Among 9 films that contain magnesium, we look for one with an ionisation energy of 5.59 eV, to within 0.04 eV. Candidates are calculated one after another with PBEsol in GPAW 26.7.0.

Table: band gap for each candidate, taken from earlier calculations.

```
candidate          crystal structure                     film  band gap (eV)
MgZnCd2S4(11-20)                P3m1                    4.0 Å           2.76
Mg5Zn5Te6S4(110)                   –   11 Å, S at the surface           1.51
Mg3Se2S(010)                  Cmc2_1                    7.2 Å           2.86
MgZnO2(11-20)                    R3m                    9.7 Å           1.88
MgTiBi2O6(11-20)                 R-3                    8.5 Å           1.59
Mg3Te2S(11-20)                 P-3m1                    8.0 Å           1.18
MgHf2O5(001)                    Cmcm                   15.5 Å           3.70
Mg2Zn3SnO6(10-10)                  –  10 Å, Sn at the surface           1.13
CsMgCl3(10-10)              P6_3/mmc                    6.2 Å           5.13
```

Guide for the search: in earlier results for films that contain magnesium, a larger band gap mostly came with a higher ionisation energy.

First comes Mg2Zn3SnO6(10-10), whose ionisation energy is 5.35 eV.

Too low, so we move to a larger band gap. For MgZnO2(11-20), with 1.88 eV, the result is 5.57 eV.

This is the crystal sought. It was found after two runs.